**Selecting from crystals of space group P-3m1 by minimum direct gap**

The task is to find, among 9 crystals of space group P-3m1, a crystal whose minimum direct gap is 0.74 eV to within 0.10 eV. Candidates are computed one by one with vdW-DF-cx in SIESTA.

From earlier calculations, the candidates have these values of mean nearest-neighbour distance:

| candidate | mean nearest-neighbour distance (Å) |
|---|---|
| AlGaCu2O4 | 1.889 |
| Y2O3 | 2.268 |
| ZrTi2Pb3O9 | 2.125 |
| CaH2O2 | 1.264 |
| WMoSe4 | 2.552 |
| WMoTe4 | 2.742 |
| K2SnF6 | 2.198 |
| WMoS4 | 2.414 |
| LiSbTe2 | 3.013 |

In earlier results for crystals of space group P-3m1, candidates with a larger mean nearest-neighbour distance have mostly had a smaller minimum direct gap, which points the search in a useful direction. The first candidate is Y2O3, with a minimum direct gap of 4.57 eV. The result lies above the target. We therefore move to WMoTe4, with a larger mean nearest-neighbour distance of 2.742 Å, and obtain 0.92 eV. The value exceeds the target, so we turn to a crystal with a larger mean nearest-neighbour distance. For LiSbTe2, at 3.013 Å, the result is 0.80 eV. So this crystal is the answer, matching 0.74 eV closely enough.